Calculations with r2SCAN+rVV10 in VASP 6.6.1 are used to search 10 crystals that contain hafnium. The target is a band gap of 3.96 eV, with a tolerance of 0.20 eV. One candidate is calculated at a time. The geometries were not relaxed with the same method. They had been relaxed with PBE in advance. We already know the mean atomic mass of all candidates. It is listed below.

<table>
<tr><th>candidate</th><th>mean atomic mass (u)</th></tr>
<tr><td>Hf2CN (R-3m)</td><td>95.7</td></tr>
<tr><td>Hf2CoNi3Si4 (C222)</td><td>70.4</td></tr>
<tr><td>HfSO5 (Pnma)</td><td>41.5</td></tr>
<tr><td>SrCaHf2O6 (I-42m)</td><td>58.1</td></tr>
<tr><td>HfZn2SiO6 (R3)</td><td>43.3</td></tr>
<tr><td>Zr4Hf3Ge (Pmm2)</td><td>121.6</td></tr>
<tr><td>HfSnPb2O6 (R3m)</td><td>80.8</td></tr>
<tr><td>Hf2TiGeO8 (P-4m2)</td><td>50.5</td></tr>
<tr><td>Zr3Hf2O10 (R-3m)</td><td>52.7</td></tr>
<tr><td>Hf4CN3 (Pm-3m)</td><td>96.0</td></tr>
</table>

Earlier results for crystals that contain hafnium show a pattern. Those with a higher mean atomic mass mostly have a smaller band gap. This guides the choice of candidates.

The first candidate is Zr4Hf3Ge. Its band gap comes out as 0.00 eV. The value is too low. A lower mean atomic mass is called for, so Hf2CoNi3Si4 comes next (70.4 u). The result is 0.00 eV. Too low. We move to a lower mean atomic mass and select HfSO5, with 41.5 u. There the value is 4.68 eV. A straight line through the last two results puts the target at a mean atomic mass of about 45.9 u. Of the remaining candidates, HfZn2SiO6 comes nearest, at 43.3 u. It gives 3.85 eV. For HfZn2SiO6, the result of 3.85 eV is acceptable. The search is complete.